# Determination of the pressure that gives YGaN2 (P-4m2) a specified lattice parameter c

The search concerns YGaN2 (P-4m2) and asks which pressure brings its lattice parameter c to 4.831 Å, within 0.004 Å. The answer is obtained from PBEsol calculations in ABINIT 10.8.3. Calculations are available only at 0, 2.5, 5 and 7.5 GPa.

Initially, a run is made at 5 GPa. It returns 4.776 Å. So far the result is too low. It is known that pressure usually shortens the lattice parameters. The search therefore moves to 2.5 GPa, and the result there is 4.804 Å. A straight line through the last two runs reaches the target at about 0.1 GPa. The nearest available setting lies at 0 GPa, where the result is 4.833 Å. This satisfies the tolerance. The search therefore ends, having required three runs in total.